# Finding a target formation energy among crystals that contain indium

I tried to identify which of 14 crystals that contain indium has a formation energy matching -1.980 eV/atom within 0.090 eV/atom. For this I ran PBEsol calculations in SIESTA, one candidate at a time. I started from the known mean atomic mass of the candidates, listed below.

| candidate | structure | mean atomic mass (u) |
|---|---|---|
| ScGa2InO6 | P-3m1 | 39.5 |
| ScInBi2O6 | R-3 | 67.4 |
| ScAlIn2O6 | P4/mmm | 39.8 |
| YGaIn2O6 | R3 | 48.4 |
| AlIn2Sb3 | I-4m2 | 103.7 |
| ZnInCdNi | P4mm | 87.8 |
| InAgBi | Imm2 | 143.9 |
| MnIn2O4 | spinel | 49.8 |
| ScInSn | half-Heusler | 92.8 |
| GaIn3As2N2 | Fmm2 | 74.0 |
| AlIn3O6 | Cm | 46.7 |
| In3Cu4Sn | Pmm2 | 89.7 |
| Al2InP2N | Pm | 40.8 |
| LaSc4InN6 | C2/m | 43.1 |

Since earlier results for crystals that contain indium show that a higher mean atomic mass mostly means a higher formation energy, I used the mean atomic mass to decide where to look next.

The first candidate I calculated was MnIn2O4, and its formation energy came out as -1.566 eV/atom.

Because the result was too high, I looked for a lower mean atomic mass and chose ScAlIn2O6 at 39.8 u. I got -1.945 eV/atom.

This crystal is the one I was looking for, so the search ended there.